The volume per atom of ZnGeCS (P3m1) is to be brought to 14.7 Å³, within 0.1 Å³, by choosing the share of Ge replaced by Si. Each run is a PET-OMat-S calculation in UPET. We may carry out runs at 0, 33.3, 66.7 and 100 % and at no intermediate or additional settings.

The first run, at 0 %, gives 15.6 Å³.

The first run, at the outermost setting, gave a value that is too high. With that, the search can only move in one direction. Next comes 66.7 %, with a result of 14.7 Å³. That lies within the tolerance, and the search is complete after two runs.